To find where the strain normal to the plane of In2Se3 (R-3c) equals −1.5 % within 0.2 %, we vary the biaxial strain in the (0001) plane and calculate each setting with PET-MAD-S 1.6 in UPET. We compute this quantity only at -1.6, -0.8, +0.8 and +1.6 %.

The search begins at −0.8 %, which yields 0.8 %. With the current value too high, we turn to +1.6 %, because a crystal that is stretched in a plane usually gets thinner across it. This run yields −1.5 %. The result meets the tolerance, and no further runs are needed.